The question is which isotropic strain gives LiNbO3 (R3c) a volume per atom of 11.6 Å³, allowing 0.1 Å³. It is settled by PBEsol calculations in the unnamed code. The data cover the settings 0, +0.75, +1.5 and +3 % and no others.

At 0 %, the starting point, the result is 10.5 Å³.

At this point the value is too low. From physics, a stretched lattice has more volume per atom, so +0.75 % comes next, with a result of 10.8 Å³.

Drawing a straight line through the two latest results puts the target near +2.75 %. At +3 %, the nearest setting, the result is 11.5 Å³.

With that, the result lies within the tolerance, and the search stops after three runs.